## Finding the strain along [010] under uniaxial stress that gives WMoTe4 (Cm) a chosen uniaxial stress

We look for the strain along [010] under uniaxial stress that brings the uniaxial stress of WMoTe4 (Cm) to −2.0 GPa, allowing a tolerance of 0.2 GPa. The calculations use rev-vdW-DF2 in VASP 6.6.1. Since calculations could be done at -1.6, -0.8, +0.8 and +1.6 % only, the question must be answered among these values.

At +0.8 %, the starting point, the result is 0.9 GPa. The value so far is too high. Since more stretching needs more tensile stress, the next setting to try is −1.6 %, which gives −2.0 GPa. This is within the tolerance, so the search ends here.